**Selecting from crystals that contain germanium by effective electron mass**

Sought: a crystal among 9 crystals that contain germanium with an effective electron mass of 0.391 mₑ, to within 0.005 mₑ. Calculations use LDA in CP2K 2026.2, one candidate after another. Earlier calculations give the minimum direct gap of each candidate, as listed below.

```
candidate          minimum direct gap (eV)
SiGe (wurtzite)                      0.593
MgGeO3 (Pnma)                        3.302
Ge2N2O (Cmc2_1)                      3.434
MgGeN2 (R-3m)                        2.920
Ge3P2N2 (P2_1/m)                     0.825
Ge2Bi2Te5 (P-3m1)                    0.408
GePbAsP (R3m)                        0.683
ScGeBiTe4 (R3m)                      0.664
SiGeS4 (P-4m2)                       1.449
```

Among crystals that contain germanium, a larger minimum direct gap mostly goes with a larger effective electron mass, according to earlier results. The choice of candidate follows this.

1. The search starts with GePbAsP, which gives 0.309 mₑ.
2. That is too low, so a crystal with a larger minimum direct gap comes next: SiGeS4, with 1.449 eV. It gives 0.372 mₑ.
3. Too low, so the search moves to a larger minimum direct gap. MgGeN2, at 2.920 eV, gives 0.390 mₑ.

Its result matches the target of 0.391 mₑ within the tolerance, and the search stops after three runs.